**Finding the biaxial strain in the (001) plane that gives KMgSb (P4/nmm) the wanted density**

So, for KMgSb (P4/nmm), we're looking for the biaxial strain in the (001) plane where the density comes out at 3.645 g/cm³, within 0.010 g/cm³. Each run is an LDA calculation in SIESTA. Our options for the calculation are -4.5, -3, -1.5 and 0 %. Any answer has to be one of these.

At −1.5 %, the first calculation comes out at 3.507 g/cm³. We are too low at this point. The physics helps here: stretching a crystal usually lowers its density. So we move to −3 %, and that gives 3.576 g/cm³. A straight line through the last two runs hits the target at about −4.5 %. The nearest available setting is −4.5 %, and there we get 3.647 g/cm³. So we are within the tolerance of the target and can stop here.